For In2Cu3Bi (Amm2), a lattice parameter a of 4.15 Å is targeted, with a tolerance of 0.01 Å. The pressure is varied, and each setting is calculated with PET-MAD-S 1.6 in UPET. The available runs cover the settings 0, 2.5, 5 and 10 GPa. No other setting can be run.

The search begins at 0 GPa, which gives 4.23 Å. The last result was too high. The correction follows from the fact that pressure usually shortens the lattice parameters. The next run was made at 2.5 GPa. This gave 4.19 Å. A linear estimate from the last two results points to about 5.0 GPa. The run at 5 GPa, the closest available setting, gives 4.15 Å. The result meets the target of 4.15 Å within the tolerance. No further run is needed, and the search ends after three runs.